### Determination of the share of N replaced by P required for a target volume per atom in WN (WC type)

For WN (WC type), the share of N replaced by P required to bring the volume per atom to 14.34 Å³, within 0.20 Å³, was established by a series of PBEsol calculations with VASP 6.6.1. Runs can be performed only at the settings 0, 33.3, 66.7 and 100 %, and no intermediate values are accessible.

The first calculation, performed at 66.7 %, yielded 12.96 Å³. The first result is below the target, so a second point at 33.3 % was calculated to find the direction of change. A value of 11.75 Å³ was obtained. As the last step had been taken in the wrong direction, the setting was changed to 100 % on the opposite side, where 14.28 Å³ was obtained. With this value, the target is reproduced within the tolerance, and the search was terminated.